**Finding the strain along [1-100] under uniaxial stress that gives GaAlP2 (R3m) a target density**

For GaAlP2 (R3m), the strain along [1-100] under uniaxial stress is varied until the density comes to 3.200 g/cm³ within 0.005 g/cm³. Runs use UPET with PET-OMAD-S. The available settings are -3, -1.5, 0, +1.5 and +3 %. Runs at other settings are not possible.

Run 1 at 0 %: 3.246 g/cm³. The value is too high, and stretching a crystal usually lowers its density. The next setting is therefore +1.5 %, with a result of 3.222 g/cm³. Drawing a straight line through the last two runs puts the target at about +2.9 %. The run at +3 %, nearest to it, gives 3.199 g/cm³. With this result inside the tolerance, the search for 3.200 g/cm³ is complete.